Among 12 crystals that contain aluminium, one with a mean nearest-neighbour distance of 2.36 Å is sought. The tolerance is 0.03 Å. Candidates are calculated one after the other with PET-MAD-S 1.6 in UPET.

The table below gives the known mean atomic mass of each candidate.

| candidate | mean atomic mass (u) |
|---|---|
| Al2GaInSb4 (P1) | 91 |
| Li6AlPb5 (P3m1) | 92 |
| Al3Ga2InSb4P2 (C2) | 74 |
| AlGa4P5 (R3m) | 46 |
| Al2GaP2N (P3m1) | 33 |
| Al3SiB5 (Amm2) | 18 |
| AlIn5N6 (P31m) | 57 |
| Al2Ga2AsP3 (Fmm2) | 45 |
| Al3Ga3PN5 (P3m1) | 33 |
| Al7CCl12 (R-3) | 31 |
| ScAlN2 (R-3m) | 25 |
| AlGa3B2P6 (Cm) | 37 |

The candidates are crystals that contain aluminium. For such crystals that contain aluminium, earlier results link a higher mean atomic mass with a larger mean nearest-neighbour distance in most cases. The choice relies on this link. Li6AlPb5 is calculated first. Its mean nearest-neighbour distance is 2.97 Å. Too high. The next pick is Al2Ga2AsP3, whose mean atomic mass is lower, at 45 u. The result is 2.38 Å. This is the crystal sought. The search is complete.